The target is a minimum direct gap of 2.127 eV for TiPtGe (half-Heusler), within 0.006 eV. We calculate with G0W0@PBE in VASP to locate the strain along [001] under uniaxial stress that gives it. The structures come from a prior relaxation with PBE. Runs are available at 0, +0.8, +1.6 and +2.4 % and at no other setting.

Our first run uses +2.4 % and returns 2.015 eV. The opening run at the edge of the range returns a value below the target. That leaves settings on one side only, and +0.8 % comes next, with a result of 2.105 eV. The change points the right way but falls short. We go on to 0 % and obtain 2.126 eV. The value is close enough to the target, so the search concludes after three runs.